Search over biaxial strain in the (001) plane for a target strain normal to the plane in PbTe (rock salt)

Calculations with LDA in CP2K 2026.2 serve to locate the biaxial strain in the (001) plane at which PbTe (rock salt) reaches a strain normal to the plane of 0.12 %, within 0.01 %. Runs are possible at -2, -1, +1 and +2 % only, so the answer has to be one of these settings.

The first run, at +2 %, gives -0.13 %. With the value too low, the choice of the next setting follows from the fact that a crystal that is stretched in a plane usually gets thinner across it. It is -1 %, with a result of 0.06 %. A straight line through the last two runs reaches the target at about -1.9 %. The nearest available setting is -2 %, which gives 0.12 %. Here the target of 0.12 % is met within the tolerance, after three runs in total.